For Ta6CN5 (P2/m), the question is which pressure brings the density to 15.376 g/cm³, within 0.010 g/cm³. Runs with PBEsol in Quantum ESPRESSO settle it. For this question the available settings are 0, 1.5, 3 and 6 GPa, and the answer must be drawn from among them.

A first calculation at 6 GPa yields 15.565 g/cm³. It helps here to recall that pressure raises the density. The value obtained so far is too high, so the next run uses 3 GPa, on the side this indicates, and yields 15.435 g/cm³.

A straight line through the last two points meets the target at about 1.6 GPa. The nearest available setting, 1.5 GPa, yields 15.372 g/cm³. This lies within the tolerance of the target, so the search ends after three runs.

For reference, the runs are gathered below in the sequence in which they were performed.

```
pressure (GPa)  density (g/cm³)
6                        15.565
3                        15.435
1.5                      15.372
```